Which of these 12 indium-doped crystals has a change in volume per atom of 3.04 %, within 0.20 %? To answer that, the candidates were calculated one at a time with SevenNet-0 in SevenNet. From earlier calculations, the distance to the site's neighbours of each candidate is already known:

```
candidate  crystal structure                      defect  mean distance to neighbours (Å)
PdTe               NiAs type  In-doped, cell of 32 atoms                            3.023
Si3Ge3N8                 P-6  In-doped, cell of 28 atoms                            2.071
Sr3CrN3               P6_3/m  In-doped, cell of 28 atoms                            2.162
GaAlSb2                   Pm  In-doped, cell of 24 atoms                            2.828
Ir5Sn7                  I4mm  In-doped, cell of 36 atoms                            2.772
SrTiO3                   R3m  In-doped, cell of 35 atoms                            2.120
Na2CdSiO4             C222_1  In-doped, cell of 32 atoms                            2.065
Si7Ge                     R3  In-doped, cell of 32 atoms                            2.663
Mg5Te3Se2               R-3m  In-doped, cell of 30 atoms                            3.023
Ge7C                    P3m1  In-doped, cell of 32 atoms                            2.167
CaMgFeH6               F-43m  In-doped, cell of 36 atoms                            1.884
Si3Sn                  P-4m2  In-doped, cell of 32 atoms                            2.583
```

Earlier results for indium-doped crystals show that those with a larger distance to the site's neighbours mostly have a smaller change in volume per atom. That gives a sensible way to choose which candidate to try.

1. Starting with In-doped Mg5Te3Se2, the calculated change in volume per atom is 1.59 %.
2. That is too low, so the next candidate should have a smaller distance to the site's neighbours: In-doped Ir5Sn7, with a distance to the site's neighbours of 2.772 Å. It gives -0.15 %.
3. Against expectation, the result for In-doped Ir5Sn7 is further from the target. The distance to the site's neighbours is evidently not the whole story, so the search continues. Since the value falls short, the next candidate is In-doped Sr3CrN3, whose distance to the site's neighbours of 2.162 Å is smaller. The result is 3.14 %.

This crystal is the answer, since its result is within the tolerance of the target.